This search asks which of 12 crystals that contain nitrogen has a band gap of 0.601 eV to within 0.100 eV. Candidates are calculated one by one with PBEsol, using Quantum ESPRESSO. We already know the mean atomic mass of all candidates. It is listed here.

| candidate | structure | mean atomic mass (u) |
|---|---|---|
| CdN2 | Pna2_1 | 46.81 |
| ZnSiN2 | Pna2_1 | 30.37 |
| VW2CN2 | Cm | 76.44 |
| AlGa2BN4 | P3m1 | 29.16 |
| Ti5CN4 | C2/m | 30.74 |
| Li2PbBiN | P4mm | 88.81 |
| ScAl2GaN4 | P-42m | 28.08 |
| Sc2SN | P4/mmm | 33.99 |
| GaInH6N2F6 | Cm | 20.79 |
| NbV2CN2 | Amm2 | 39.14 |
| Ga4N3F3 | Cm | 37.79 |
| NbNO | P2_1/c | 40.97 |

The choice is guided by a trend seen in earlier results for crystals that contain nitrogen: a higher mean atomic mass mostly means a smaller band gap.

The first candidate is AlGa2BN4, and its band gap comes out as 3.026 eV. We need a lower value, so we choose CdN2 with its higher mean atomic mass of 46.81 u. It gives 0.700 eV. The search ends here, since this crystal is the one sought.